The share of Te replaced by Se at which BiSbTe3 (R3m) reaches a target lattice parameter a

The lattice parameter a of BiSbTe3 (R3m) is to be brought to 4.09 Å, within 0.01 Å, by adjusting the share of Te replaced by Se. Each setting is calculated with PET-OMat-S+D3(BJ) using UPET 0.3.1. Calculations are available only at the following settings: 0, 33.3, 66.7 and 100 %.

At 0 %, the first run yields 4.34 Å. The first run was made at a setting at one end of the range, and its value was too high, so only settings on one side remain. The next run therefore uses 66.7 %, which gives 4.18 Å. The change was in the right direction but too small. Going on to 100 % gives 4.09 Å. This value is acceptable, being within the tolerance, and the search concludes with three runs in all.